**Screening crystals that contain indium by effective electron mass**

Question: which of 8 crystals that contain indium reaches an effective electron mass of 0.25 mₑ, within 0.02 mₑ? I answer it one calculation at a time, with PBEsol in VASP 6.6.1. All structures had been relaxed with LDA first.

From previous calculations, the candidates have the following minimum direct gaps:

| candidate | minimum direct gap (eV) |
|---|---|
| AlGaInAs3 (P3m1) | 0.307 |
| InPb2SbO6 (P4/mmm) | 1.735 |
| In4SeS5 (C2) | 0.478 |
| Cs2In2Br3F3 (R3m) | 2.816 |
| ScInCdO4 (R3m) | 1.346 |
| In4AsP3 (Amm2) | 0.419 |
| YSc2In2N5 (Imm2) | 0.924 |
| ZrHfIn4Si2O14 (Cm) | 2.923 |

Among crystals that contain indium, a larger minimum direct gap has mostly gone with a larger effective electron mass in earlier results. This guides my choice. Starting with In4AsP3: 0.04 mₑ. That is below the target. Next is ScInCdO4, with a larger minimum direct gap of 1.346 eV. Result: 0.25 mₑ. This is the crystal I was looking for.